Using GPAW 26.7.0 with LDA, we search for the strain along [001] under uniaxial stress giving TiSi (Cmmm) a volume per atom of 13.746 Å³, within 0.005 Å³. Any run has to use one of -3, -2, -1 and 0 %.

At 0 %, the first result is 13.779 Å³. Next comes −2 %, chosen because stretching a crystal usually gives it more volume and the value so far is too high. This run gives 13.707 Å³.

A straight line through the last two runs reaches the target at about −0.9 %. The nearest available setting is −1 %, which gives 13.744 Å³. That is close enough to the target of 13.746 Å³, and the search stops here.